Runs with mBJ in VASP were used to locate the biaxial strain in the (001) plane at which the band gap of GaCuSe2 (I-42d) equals 0.936 eV to within 0.006 eV. The crystal structures were relaxed with r2SCAN beforehand, and these calculations use those geometries. We can run the calculations at -1.2, 0, +1.2 and +2.4 % and at no other setting.

I started at 0 %, which gives 1.018 eV. The result lies above the target, so a second point is needed to find the direction. At −1.2 % the value is 1.064 eV. Linearly, the last two runs point to about +2.1 %. The nearest setting is +2.4 %, and the calculation there gives 0.939 eV. That meets the target within the tolerance, and the search ends there.

Below is each run in turn, in the same order as in the text above.

| strain (%) | band gap (eV) |
|---|---|
| 0 | 1.018 |
| −1.2 | 1.064 |
| 2.4 | 0.939 |